At what strain along [100] under uniaxial stress is the transverse strain of CsSrCl3 (Cm) equal to 0.57 %, within 0.06 %? We answer with PBEsol runs in VASP 6.6.1. The search is restricted to -1.5, -0.75, +0.75 and +1.5 %, since no other settings can be run.

The first run, at +0.75 %, gives −0.27 %. The value is too low. We know that a crystal that is stretched in one direction usually shrinks across it, so −1.5 % is the setting to try, and it yields 0.59 %. This is within the tolerance, and the search stops here, after two runs.